To find which of 11 crystals that contain beryllium has an elastic constant C44 of 49.8 GPa within 5.0 GPa, I calculated the candidates one by one with PBE in VASP. The table below gives the volume per atom of every candidate, taken from earlier calculations.

```
candidate    structure  volume per atom (Å³)
BeO           wurtzite                   7.0
BeCo         CsCl type                   8.7
Be2Cd2Te3Se        R3m                  27.6
ZnBe3Te3S          R3m                  22.1
LiBeP           P4/nmm                  13.0
BeCd2TeSe2        P3m1                  27.4
BeCd2Te2Se        P3m1                  29.4
LiBeSb        P6_3/mmc                  19.6
BeGeAs2          I-42d                  20.3
LiBeAs          P4/nmm                  14.5
Zn6BeCdS8        P-42m                  20.0
```

I picked the next candidate using a trend seen in earlier results for crystals that contain beryllium, where those with a larger volume per atom mostly have a lower elastic constant C44.

Starting with Be2Cd2Te3Se, I obtain 19.4 GPa. Because this is too low, I picked ZnBe3Te3S next, with a smaller volume per atom (22.1 Å³). The calculation yields 33.8 GPa. A straight line through the last two results puts the target at a volume per atom of about 16.0 Å³. Of the remaining candidates, LiBeAs comes nearest (14.5 Å³), and it gives 35.2 GPa. The value is below the target. Moving to a smaller volume per atom, I calculated LiBeP, whose volume per atom is 13.0 Å³, and found 41.8 GPa. Linearly, the last two results suggest a volume per atom of roughly 11.2 Å³. The nearest remaining candidate, BeCo (8.7 Å³), gives 148.6 GPa. I stopped the search at this point. The results and the search rule put the wanted volume per atom between 8.7 Å³ and 13.0 Å³, but no untried candidate lies in this interval. Of the crystals I computed, LiBeP came closest, at 41.8 GPa.